To find the biaxial strain in the (0001) plane at which NaScO2 (R-3m) has a mean nearest-neighbour distance of 2.1946 Å (within 0.0020 Å), I ran a series of r2SCAN calculations with GPAW. Only -1, 0, +1 and +2 % are available as settings for the runs.

A first calculation at 0 % comes out at 2.2055 Å. The value so far is too high, and since stretching a crystal usually moves its atoms apart, the next setting to try is -1 %, which gives 2.1947 Å. The result is within the tolerance, which ends the search after two runs.